Our task is to find a crystal. It should have an elastic constant C11 of 89 GPa, within 10 GPa. The candidates are 12 crystals that contain oxygen, and we calculate them one by one with MACE-MPA-0 in MACE. Here is a table of the formation energy for all candidates. The values come from earlier calculations.

| candidate | structure | formation energy (eV/atom) |
|---|---|---|
| ZnCd2HgO4 | P3m1 | -0.999 |
| Y2Te2O | P-6m2 | -1.900 |
| Ba2LaRuO6 | R-3 | -2.521 |
| YbLuAl2O6 | P-3m1 | -3.177 |
| AlInCu2O5 | P6_3/mmc | -1.546 |
| Sr2Hf3PbO9 | P4/mmm | -3.252 |
| ZrHfO4 | P-4m2 | -3.586 |
| YNbSiGeO8 | I-4m2 | -2.720 |
| LaInTeO | R3m | -1.821 |
| TiGe2SnO6 | R3m | -1.906 |
| RbScHf2O6 | P4/mmm | -3.169 |
| SrSnO2 | R3m | -2.009 |

Here is a useful pattern from earlier results. Among crystals that contain oxygen, the elastic constant C11 is mostly lower when the formation energy is higher. This guides the search.

We start with Y2Te2O. The calculation gives 61 GPa.

The value lies below the target. The next candidate should have a lower formation energy. SrSnO2 has -2.009 eV/atom, and it gives 84 GPa.

This crystal fits. The search is over.